Target: a density of 13.036 g/cm³ ± 0.050 g/cm³ for Ru6WMo (P-6m2), by adjusting the biaxial strain in the (11-20) plane. Calculations: PBE, the unnamed code. Only the settings -4.5, -3, -1.5 and 0 % are available for runs.

A first run at 0 % yields 12.888 g/cm³.

So far the result is too low. It is known that stretching a crystal usually lowers its density, so -3 % is the next setting to try. It gives 13.335 g/cm³.

A straight line through the last two runs reaches the target at about -1.0 %. The nearest available setting is -1.5 %, which gives 13.129 g/cm³.

The closest result is 13.129 g/cm³ for -1.5 %, which is still outside the tolerance. Its neighbour setting gives a result on the other side of 13.036 g/cm³, so the target lies between -1.5 % and 0 %. A straight line through both results crosses the target at about -0.9 %.